**Which biaxial strain in the (001) plane brings In2AsP (P-4m2) to the wanted mean nearest-neighbour distance**

The question was at which biaxial strain in the (001) plane the mean nearest-neighbour distance of In2AsP (P-4m2) reaches 2.567 Å, within 0.002 Å. I answered it with r2SCAN calculations in the unnamed plane-wave code. For the setting itself, the options are limited to -2.4, -1.2, 0, +1.2 and +2.4 %.

Starting at 0 %, the calculation gave 2.588 Å. With the current value too high, and given that stretching a crystal usually moves its atoms apart, the sensible next step was -1.2 %. It produced 2.578 Å. Drawing a straight line through the last two results puts the target near -2.5 %, so I went to the closest setting, -2.4 %, and got 2.568 Å. With that, the target of 2.567 Å is met within the tolerance, and the search is done.

In case it helps, the table below has each of these runs, in the order they were made.

```
strain (%)	mean nearest-neighbour distance (Å)
0	2.588
-1.2	2.578
-2.4	2.568
```